I wanted the pressure at which FeO (I-4m2) has a maximum atomic spin moment of 2.822 μB, to within 0.020 μB. To find it, I ran revPBE in SIESTA. I used structures that had already been relaxed with LDA. Runs are possible at 0, 1.5, 3, 4.5 and 6 GPa and at no other settings.

I began with 0 GPa and got 2.907 μB.

Since the starting setting was already an extreme one and the result was too high, I could only move in one direction. The next run, with 3 GPa, gives 2.817 μB.

That is close enough to 2.822 μB, so I ended the search here.

If I interpolate between runs, the setting for exactly 2.822 μB is about 2.83 GPa.